Finding the biaxial strain in the (10-10) plane that gives Ni (hcp) a chosen minimum optical phonon frequency

We look for the biaxial strain in the (10-10) plane at which the minimum optical phonon frequency of Ni (hcp) reaches 150.71 cm⁻¹ within 0.60 cm⁻¹, and answer this with PBEsol calculations in VASP. Calculations are possible at -3, -2, -1 and 0 % and at no intermediate or further settings.

At 0 %, the first run yields 142.31 cm⁻¹.

A first result below the target at the outermost setting leaves only one direction open. The search therefore turns to -2 % and finds 150.39 cm⁻¹. This lies within the tolerance of the target, so the search ends.